### A crystal with a target effective electron mass among crystals that contain indium

Here 15 crystals that contain indium are screened for an effective electron mass of 0.27 mₑ, within 0.02 mₑ. The effective electron mass of each candidate is computed separately with PBEsol in VASP 6.6.1. Earlier calculations provide the band gap of the candidates. The following table summarises them.

```
candidate      structure  band gap (eV)
CsInCl2             Cmcm           1.42
Al3InSb2As2           Pm           0.59
Sc2InB2N5           R-3m           0.42
Al2GaInSeS5           Pm           0.83
Sc4Al2GaInN8        P2/m           0.78
Sc2AlInSi4O14         C2           4.01
AlInP2             F-43m           1.18
Al2In4As5P            Cm           0.38
AlIn3P4              R3m           0.99
Sc2AlGaInN5         Imm2           1.38
Ga3In3SbP5          P31m           0.75
Sc3GaIn4N8          P3m1           0.85
InBO3               R-3c           2.85
AlGa6InAs4P4          P1           0.97
Al2In3BN6           P31m           0.83
```

Earlier results for crystals that contain indium point to a relation between band gap and effective electron mass. A larger band gap mostly comes with a larger effective electron mass. The search is guided by this relation.

The first candidate is AlGa6InAs4P4. Its effective electron mass comes out as 0.07 mₑ. A result that is too low calls for a larger band gap. The candidate CsInCl2 has 1.42 eV. It yields 0.73 mₑ. Line through the last two results: band gap ≈ 1.11 eV. Nearest candidate left is AlInP2 at 1.18 eV. It gives 0.27 mₑ. This crystal is therefore the one that was sought.